# Matching a target maximum zone-centre phonon frequency without LO shift within crystals that contain zinc

Aim: find which of 11 crystals that contain zinc has a maximum zone-centre phonon frequency without LO shift of 507.8 cm⁻¹, within 20.0 cm⁻¹. The maximum zone-centre phonon frequency without LO shift is calculated with SevenNet-l3i5 in SevenNet 0.13.0, one candidate at a time. The bulk modulus of every candidate is known from earlier calculations:

```
candidate           bulk modulus (GPa)
Mg3ZnSe4 (Pm-3m)                    67
Li4NbZn3O8 (R-3m)                   93
ThZnSe3 (Cmcm)                      68
MgZnGa4O8 (F-43m)                  164
Zn3TeSeS (P3m1)                     53
ZnCdCu2O4 (P4/mmm)                 159
CaZnO2 (R3m)                        89
ZnRePb2O6 (Fm-3m)                  130
ZnCoTe2 (P-3m1)                     66
Zn3Te2Se (P6_3mc)                   47
ZnCdSn2O6 (R3)                     130
```

The choice uses a trend seen before in crystals that contain zinc. Crystals of this kind with a higher bulk modulus mostly have a higher maximum zone-centre phonon frequency without LO shift. The first candidate, Li4NbZn3O8, gives 630.6 cm⁻¹. Too high. So the next candidate has a lower bulk modulus. This is ThZnSe3, at 68 GPa. Result: 218.1 cm⁻¹. A straight line through the last two results puts the target at a bulk modulus of about 86 GPa. Of the candidates left, CaZnO2 comes nearest with 89 GPa, and it gives 515.7 cm⁻¹. This crystal meets the target. The search is complete.